Which of 10 sheets that contain sulfur has an electron affinity of 5.81 eV, within 0.06 eV? The electron affinity is calculated with optB86b-vdW in VASP 6.6.1, one candidate at a time. All structures were first relaxed with PBE+D3(BJ). The calculations here used those structures.

Earlier calculations provide the band gap for each candidate, as listed in the table.

```
candidate,form,band gap (eV)
ZrHfS4,2 layers,1.0
WSeS,single layer,1.8
ZrS2,single layer,1.1
SnS2,single layer,1.5
PtSnS4,single layer,1.2
MoS2,"parallel, S over S",1.5
Hf2TiS6,2 layers,0.5
Zr2HfS6,2 layers,1.0
WMoS4,single layer,1.8
GaS,2 layers,2.1
```

Among sheets that contain sulfur, earlier results link a larger band gap to a smaller electron affinity in most cases. This guides the search.

For PtSnS4, the first candidate, the electron affinity is 5.02 eV. The result is too low. We turn to a smaller band gap and choose Hf2TiS6 (0.5 eV). It yields 5.77 eV. This meets the target of 5.81 eV, so the search ends here.